### Finding among crystals that contain sulfur a crystal with a given minimum direct gap

The aim is to find, among 8 crystals that contain sulfur, a crystal with a minimum direct gap of 2.6 eV, accepted within 0.1 eV. Each candidate is calculated separately with HSE06, using VASP. Before these calculations, the structures had been relaxed with a different method, r2SCAN. For all candidates, the mean atomic mass is available before the search begins. The values are as follows.

```
candidate     structure  mean atomic mass (u)
ZnCdHgS3           P3m1                    79
Al2Cu2TeS3           C2                    51
MgSc2S4          spinel                    35
GeS2              I-42d                    46
CdS              P6_3mc                    72
MgAg2SnS4          Ama2                    61
ZnS         zinc blende                    49
LiAlS2         P6_3/mmc                    25
```

In earlier results for crystals that contain sulfur, the minimum direct gap mostly falls as the mean atomic mass rises, so that a higher mean atomic mass goes with a smaller minimum direct gap. The candidates are chosen accordingly.

1. For the first candidate, LiAlS2, the calculation gives 3.3 eV.
2. To bring the value down, the next candidate should have a higher mean atomic mass. The choice is MgSc2S4, at 35 u, which gives 2.6 eV.

This value matches 2.6 eV within the tolerance, so this crystal is the one that was looked for.